Calculations with PET-MAD-S 1.6 in UPET serve to locate the biaxial strain in the (001) plane at which SrFe2As2 (I4/mmm) reaches a mean nearest-neighbour distance of 2.501 Å, within 0.001 Å. Runs are possible at 0, +1, +2 and +3 % only, so the answer has to be one of these settings.

With the setting at 0 %, the first result is 2.486 Å. It is known that stretching a crystal usually moves its atoms apart. With the current value too low, this points to +2 %, and the result there is 2.501 Å. With this value inside the tolerance, the search stops after two runs.